For LiLaTi2O6 (I-42m), we look for the pressure at which the mean nearest-neighbour distance equals 2.042 Å within 0.001 Å. Each run uses PBE in VASP. We can run the calculation only at 0, 1.5, 3 and 4.5 GPa.

A first calculation at 0 GPa returns 2.059 Å. So far the value is too high. Given that pressure usually brings the atoms closer together, the search turns to 3 GPa, where the calculation yields 2.047 Å. A straight line through the two latest runs meets the target near 4.3 GPa. The closest setting on offer is 4.5 GPa. It returns 2.042 Å. The value falls within the tolerance, which concludes the search.